Finding a crystal of chosen band gap among crystals of space group I-4m2

One candidate at a time, the band gap of 11 crystals of space group I-4m2 is calculated with PBEsol in Elk until one comes to 0.741 eV within 0.040 eV. Each structure had first been relaxed with PBE.

Listed below is the mean atomic mass of each candidate, known beforehand.

| candidate | mean atomic mass (u) |
|---|---|
| Cd3TeS2 | 88.16 |
| Ga3SbAs2 | 80.13 |
| Si2Ge | 42.93 |
| YSc2InN4 | 43.71 |
| AlIn2N3 | 49.77 |
| GaIn2P3 | 65.38 |
| GeSnO4 | 42.56 |
| NbWO4 | 56.79 |
| HfGeO4 | 52.52 |
| GaIn2Sb3 | 110.77 |
| AlIn2SbAs2 | 88.04 |

For crystals of space group I-4m2, earlier data link a higher mean atomic mass to a smaller band gap in most cases, and this steers the selection.

A first calculation, for AlIn2SbAs2, gives 0.000 eV.

The last result is too low, so a crystal with a lower mean atomic mass comes next: GaIn2P3, at 65.38 u. It gives 0.535 eV.

The straight line through the two latest results meets the target at a mean atomic mass near 56.65 u. The next candidate, NbWO4 (56.79 u), returns 0.000 eV.

The result for NbWO4 moved away from the target, against the rule of thumb, so the mean atomic mass is not all that counts. The search continues. As the value is below the target, GeSnO4 is chosen next for its lower mean atomic mass of 42.56 u. It yields 1.014 eV.

By a linear estimate, the target corresponds to a mean atomic mass of about 46.39 u. Of the remaining candidates, YSc2InN4 is closest at 43.71 u. Its result is 0.717 eV.

The result for YSc2InN4, 0.717 eV, meets the target of 0.741 eV.